The aim is to identify, from 13 crystals that contain nitrogen, a crystal whose minimum direct gap equals 3.1 eV with a tolerance of 0.1 eV. Candidates are calculated one after another with PBE0@PBE in GPAW. All structures had been optimised with PBE before the present calculations. The table below lists the previously known mean atomic mass of each candidate.

```
candidate        mean atomic mass (u)
MgSiN2 (I-42d)                     20
YGa4InN6 (Cm)                      47
AlN (wurtzite)                     20
RbAuC2N2 (R-3)                     56
GaN (wurtzite)                     42
Si3Ge3N8 (P-6)                     30
HfSi5N8 (I-4)                      31
Si3Ge3N8 (R3)                      30
Ga3InN4 (Cm)                       48
YAl2InN4 (Pm)                      39
ZrSi2N4 (Pm)                       29
Si3Ge3N8 (Imm2)                    30
Hf5SiN8 (I-4)                      74
```

In the case of crystals that contain nitrogen, earlier work shows that a higher mean atomic mass is largely associated with a smaller minimum direct gap, and the search is steered accordingly.

We begin with ZrSi2N4, for which the minimum direct gap is 4.3 eV. As this exceeds the target, a crystal with a higher mean atomic mass is chosen next: Ga3InN4, with 48 u, which gives 2.6 eV. The last two results, joined by a straight line, point to a mean atomic mass of about 42 u. Among the candidates left, GaN is nearest, with 42 u, and gives 3.6 eV. Joining the two most recent results with a straight line indicates a mean atomic mass of roughly 45 u. YGa4InN6, at 47 u, is the closest remaining choice and returns 3.1 eV. As this matches the target within the tolerance, the crystal sought has been found and the search terminates.